This search goes through 13 crystals that contain scandium to find one with a band gap of 4.474 eV, within 0.200 eV. The band gap is calculated with r2SCAN in GPAW 26.7.0, one candidate at a time.

Here is the formation energy of every candidate, taken from earlier calculations:

```
candidate,structure,formation energy (eV/atom)
Sc4As3P,Pm-3m,-1.6415
ScCdGe,P6_3mc,-0.3698
Sc3AlIn2N6,Cm,-1.2147
YScAsTe,Cm,-1.6412
ScIn5N6,R3,-0.3892
Sc2Ga,P6_3/mmc,-0.5470
ScAs,rock salt,-1.6218
ScGa5N6,P3m1,-0.7918
KScSn2O6,Amm2,-2.1796
Sc2AlInSi4O14,C2,-3.0569
ScGa2Ru,Heusler,-0.5876
Sc2HfGeO7,Cm,-3.2104
LuSc2AlN4,I-4m2,-1.7968
```

Among crystals that contain scandium, those with a higher formation energy have mostly shown a smaller band gap in earlier results. That rule guides the choice here.

We begin with KScSn2O6. Its calculated band gap is 2.095 eV. That falls short, so the next candidate is Sc2HfGeO7, with a lower formation energy of −3.2104 eV/atom. Its result is 5.000 eV. From the last two results, a linear estimate points to a formation energy of roughly −3.0238 eV/atom. We try Sc2AlInSi4O14, whose formation energy of −3.0569 eV/atom is nearest, and obtain 4.589 eV. This is the crystal we were looking for, so the search is finished.